## Search among crystals of three elements for a set bulk modulus

Goal: among 9 crystals of three elements, find one with a bulk modulus of 45.33 GPa (tolerance 2.00 GPa). Each candidate is calculated separately in the chgnet package at the CHGNet 0.3.0+D3(BJ) level. Each candidate already has a calculated mean nearest-neighbour distance. These are:

```
candidate	structure	mean nearest-neighbour distance (Å)
Mg2SeS	R3m	2.46
Hg2SeS	R3m	2.59
Al2SeS	P-3m1	2.38
Zn2SeS	R3m	2.36
BiBrO	P4/nmm	2.61
BiIO	P4/nmm	2.68
Cd4TeS3	P-43m	2.59
HfWO5	Cc	1.89
Cd4Te3S	P-43m	2.66
```

For crystals of three elements, earlier results link a larger mean nearest-neighbour distance with a lower bulk modulus in most cases. Candidates are picked with this in mind.

Beginning with HfWO5 gives 90.84 GPa. To bring the value down, Mg2SeS is chosen (mean nearest-neighbour distance 2.46 Å, larger). Result: 44.04 GPa. Match found. The search ends with this crystal.